Among 10 crystals of space group Pmm2, find one with a band gap of 1.83 eV (tolerance 0.10 eV). Calculations: HSEsol in VASP 6.6.1, one candidate per run. All structures had been relaxed with PBE before these runs.

Each candidate's mean atomic mass is known in advance:

\begin{tabular}{lr}
\hline
candidate & mean atomic mass (u) \\
\hline
Ba3ZrTi2O9 & 49.5 \\
PdPtS2 & 91.4 \\
SrHgPI & 111.5 \\
ZnCdSeS & 72.2 \\
TaVSe5 & 89.5 \\
TaVS5 & 56.0 \\
ZrWS2 & 84.8 \\
TaVO5 & 44.6 \\
CsBiTeSe & 137.1 \\
NbAlPb2O6 & 63.0 \\
\hline
\end{tabular}

Earlier results for crystals of space group Pmm2 show that a higher mean atomic mass mostly goes with a smaller band gap, which guides the choice here.

1. I started with ZrWS2. Its band gap comes out as 0.00 eV.
2. Too low. A lower mean atomic mass should help, so the next candidate is TaVO5, with a mean atomic mass of 44.6 u. It gives 2.18 eV.
3. A straight line through the last two results puts the target at a mean atomic mass of about 51.1 u. Closest among those left is Ba3ZrTi2O9 (49.5 u), which gives 3.54 eV.
4. That went against the rule of thumb: Ba3ZrTi2O9 is further from the target, so more than the mean atomic mass matters. Since the value is too high, the next candidate is NbAlPb2O6, whose mean atomic mass is higher (63.0 u). Result: 2.81 eV.
5. Too high. A higher mean atomic mass should help, so ZnCdSeS (72.2 u) comes next and yields 1.79 eV.

This crystal fits, so the search stops.